The task is to find, among 11 crystals of space group P-4m2, a crystal whose formation energy is −1.992 eV/atom within 0.100 eV/atom. The calculations use PBE in Quantum ESPRESSO 7.5. They are done one candidate at a time.

The volume per atom of every candidate is known from earlier calculations. Here they are.

| candidate | volume per atom (Å³) |
|---|---|
| TiNbAl4Ru2 | 15.03 |
| Ga2Fe3Mo3C2 | 12.68 |
| HfTaO4 | 10.99 |
| Zr2Al3Ga3 | 17.36 |
| Zr2HfTiSe8 | 23.56 |
| Zr2HfTiS8 | 20.17 |
| HfSnO4 | 11.67 |
| Zr2HfTiO8 | 11.16 |
| LuVN2F2 | 11.65 |
| GaInP2 | 23.61 |
| HfTiS4 | 19.50 |

For crystals of space group P-4m2, volume per atom and formation energy tend to rise together. A larger volume per atom mostly means a higher formation energy. This trend steers the search. We calculate HfTaO4 first. Its formation energy is −2.856 eV/atom. Below the target, so we move to a larger volume per atom. Ga2Fe3Mo3C2 (12.68 Å³) yields 0.030 eV/atom. The linear estimate from the last two results is a volume per atom of about 11.50 Å³. Among the remaining candidates, LuVN2F2 is nearest, with 11.65 Å³. The result is −1.941 eV/atom. This crystal is the one sought. The search took three runs.